# Setting the volume per atom of InAgSi2O6 (I-42m) by adjusting the pressure

I ask at which pressure the volume per atom of InAgSi2O6 (I-42m) reaches 9.32 Å³, within 0.02 Å³, and answer this with PBE calculations in VASP. I could only run calculations at 0, 4, 8 and 12 GPa, so the answer is restricted to these settings.

The initial run at 12 GPa gives a value of 9.02 Å³. At this point my result was too low. It is known that pressure lowers the volume per atom, so the next setting I chose was 8 GPa, and it yielded 9.16 Å³. A straight line through the last two runs reaches the target at about 3.4 GPa. The nearest available setting is 4 GPa, which gives 9.31 Å³. The result agrees with 9.32 Å³ within the tolerance, which concluded the search. In total I made three runs.